Finding the biaxial strain in the (0001) plane that gives ZnCu2SnO4 (P-3m1) a set density

The task was to find the biaxial strain in the (0001) plane that brought the density of ZnCu2SnO4 (P-3m1) to 5.738 g/cm³, within 0.010 g/cm³. Calculations were done with rigid-ion Morse in LAMMPS 22 Jul 2025. The search was limited to the settings for which runs were possible, namely 0, +0.75, +1.5 and +2.25 %.

At 0 %, the first result was 5.898 g/cm³. So far the value had been too high. As stretching a crystal usually lowers its density, the search continued at +1.5 %, where the result was 5.744 g/cm³. The value was within the tolerance, which ended the search.